Using optB88-vdW in SIESTA, we searched for the share of Sc replaced by Al at which the mean nearest-neighbour distance of Sc3InN4 (Cmmm) came to 2.1891 Å, within 0.0010 Å. The only settings at which runs could be carried out were 0, 33.3, 66.7 and 100 %.

A first run was made at 100 %. It gave 2.0953 Å.
With the first result too low at the outermost setting, only one direction was left to search. I then ran 66.7 %, and it gave 2.1861 Å.
Since the last step moved toward the target without reaching it, the next run was made further on, at 33.3 %, and gave 2.1885 Å.
Since this lay within the tolerance, no further runs were needed, and three runs had been made in total.